At what pressure does the band gap of BaZrN2 (P4/nmm) reach 0.873 eV, within 0.009 eV? To be settled by PBEsol calculations in FLEUR. The crystal structures used here come from relaxations done with r2SCAN. Calculations are limited to the settings 0, 4, 8, 12 and 16 GPa.

Began at 16 GPa and got 0.835 eV. A value below the target at the end of the range leaves only one direction open. The run with 8 GPa comes next and gives 0.918 eV. From a linear estimate the target lies at about 12.3 GPa. The run at 12 GPa, as near as is available, gives 0.876 eV. That meets the target of 0.873 eV within tolerance. No further runs needed.